# AlAuCl4 (C2/m): the pressure for a given density

The question is which pressure brings the density of AlAuCl4 (C2/m) to 4.81 g/cm³ within 0.04 g/cm³. It is answered by runs with PBE+D3(BJ) in VASP 6.6.1. The available settings are limited to 0, 1, 2, 3 and 4 GPa.

The search starts at 4 GPa. The result is 5.09 g/cm³. So far the value is too high. It is known that pressure raises the density. This points to 3 GPa as the next setting. The result is 4.96 g/cm³.

Joined by a straight line, the last two runs reach the target at about 1.8 GPa. So the next run is at 2 GPa, the nearest setting available. It gives 4.82 g/cm³. This matches the target of 4.81 g/cm³ within the tolerance. The search stops here.